Among 15 crystals that contain lithium, one with a minimum direct gap of 7.026 eV, within 0.200 eV, is to be found. Candidates are calculated one at a time with HSE06@PBE in GPAW. Structures were relaxed beforehand with PBEsol, not with the method used here.

Each candidate's mean atomic mass is known from the start. The values are as follows.

```
candidate    structure  mean atomic mass (u)
LiNbZnO4        P4_122                  32.7
LiIn2AgTe4         I-4                 106.9
LiBeSb          P4/nmm                  45.9
CsLiNb2O6          R32                  42.2
LiAuRe2O8          I-4                  58.7
Li2ZnCdP2          R3m                  42.3
LiGeBO4            I-4                  22.1
LiHf2BiO6           R3                  66.9
Li5BrCl4          Immm                  25.6
Li16Ta2As8O        R-3                  40.3
Li2CO3            C2/c                  12.3
Li4AsCl           R-3m                  23.0
BaLiBi           P-6m2                 117.8
LiZr2BiSe6        Pmm2                  87.2
LiGaO2            R-3m                  27.2
```

Earlier results for crystals that contain lithium show that those with a higher mean atomic mass mostly have a smaller minimum direct gap. This was used to guide the choice.

The search starts with LiHf2BiO6, for which a minimum direct gap of 4.372 eV is obtained.

Too low. Next comes LiGaO2, whose mean atomic mass is lower (27.2 u). Result: 5.900 eV.

The value lies below the target. A lower mean atomic mass is therefore sought, and Li2CO3, at 12.3 u, gives 7.343 eV.

From a straight line through the two latest results, a mean atomic mass of about 15.6 u is expected to meet the target. LiGeBO4, with 22.1 u, is nearest among the remaining ones. Result: 6.911 eV.

LiGeBO4 meets the target of 7.026 eV with 6.911 eV, after four runs.